**Screening crystals with the zinc-blende structure for a target lattice parameter a**

I was looking for one among 12 crystals with the zinc-blende structure with a lattice parameter a of 5.771 Å, to within 0.080 Å. Each candidate was calculated in turn in SevenNet 0.13.0 using SevenNet-0. I already had the mean atomic mass for all candidates:

| candidate | mean atomic mass (u) |
|---|---|
| HgTe | 164 |
| CdTe | 120 |
| HgSe | 140 |
| ZnSe | 72 |
| ZnO | 41 |
| AlSb | 74 |
| RbF | 52 |
| SnSb | 120 |
| GaSi | 49 |
| HgS | 116 |
| GaP | 50 |
| TaN | 97 |

In earlier results for crystals with the zinc-blende structure, the lattice parameter a was mostly larger when the mean atomic mass was higher, which I used to pick the next candidate. I started with GaP, which gave 5.508 Å. The result was below the target, so the next candidate needed a higher mean atomic mass. I chose ZnSe (72 u), which gave 5.741 Å. ZnSe met the target with 5.741 Å, after two runs.